For LiHO (P4/nmm), the number of layers is changed until the band gap is 5.562 eV, within 0.006 eV. All runs are done with HSE06@PBE in GPAW 26.7.0. All structures come from an earlier relaxation with r2SCAN+D3(BJ). Only the values 1, 2, 3 and 5 layers can be sampled in the calculations.

We start at 3 layers. The result is 5.529 eV. The value is too low. With one run, the direction is not yet known. A second run at 5 layers gives 5.503 eV. The last step went the wrong way. The next run is at 1 layer, on the other side, and gives 5.618 eV. A setting between 1 layer and 3 layers is next, since the target lies between their results. At 2 layers, the value is 5.562 eV. The value is within the tolerance. No further runs are needed. The search took four runs.